Our question concerns Ni (hcp): what biaxial strain in the (11-20) plane brings its mean nearest-neighbour distance to 2.452 Å, give or take 0.002 Å? To find out, we run CHGNet 0.3.0 calculations in the chgnet package. The set of possible settings is fixed: runs can be made at -2.4, -1.6, -0.8 and 0 %, but not at any other value.

The first calculation, at 0 %, yields 2.475 Å. Since the value is too high and stretching a crystal usually moves its atoms apart, there is no need to test settings on the other side. The next run, at -0.8 %, produces 2.464 Å. A linear estimate from the last two runs puts the target at roughly -1.67 %. The nearest setting available is -1.6 %, which gives 2.451 Å. This meets the target of 2.452 Å within the tolerance, and the search is complete.